# Searching over the pressure for a chosen minimum direct gap of HfTiSn2O6 (I4mm)

The question is at which pressure the minimum direct gap of HfTiSn2O6 (I4mm) reaches 1.82 eV, within 0.01 eV. I answered it with calculations using PBEsol in SIESTA 5.4.2. Keep in mind that calculations could only be done for 0, 4, 8 and 12 GPa.

The first run, at 8 GPa, gives 1.87 eV. Since the value is too high and a single point gives no direction, I tried 4 GPa next, which gives 1.93 eV.

From a linear estimate through the last two runs, the target should be near 11.3 GPa. The closest available setting, 12 GPa, gives 1.83 eV. That matches 1.82 eV within tolerance, so the search is done.